**Searching crystals of space group P4/mmm for a target mean nearest-neighbour distance**

The task: find one of 15 crystals of space group P4/mmm whose mean nearest-neighbour distance is 2.216 Å, within 0.020 Å. We calculate candidates one by one with MACE-MPA-0 in MACE.

We already know the mean atomic mass for each candidate:

```
candidate   mean atomic mass (u)
CaOsSeO2                   68.26
V3Hg8Pd                   155.33
BaCaCu2Se4                 77.55
Ti2GaCuS6                  42.14
Li5HfAs2N                  41.89
Cu6PbSb                    88.78
Mg4PbBi2P2                 87.15
La2LuScO6                  59.37
RuMoN2                     56.26
Ta5CoMo4                  134.75
ZrGeN2                     47.97
ScVZn2                     56.66
RuPbSO2                    74.47
CoPdSn4                   106.70
Zr2AuSbO6                  59.72
```

Among crystals of space group P4/mmm, a higher mean atomic mass mostly goes with a larger mean nearest-neighbour distance, as earlier results show. This guides our next pick.

First we calculate RuPbSO2. We get 2.266 Å. Too high. CaOsSeO2 has a lower mean atomic mass, 68.26 u. Its result is 2.260 Å. This is too high. So we pick a crystal with a lower mean atomic mass: Zr2AuSbO6, with 59.72 u. It gives 2.229 Å. That matches the target of 2.216 Å, and we stop here after three runs.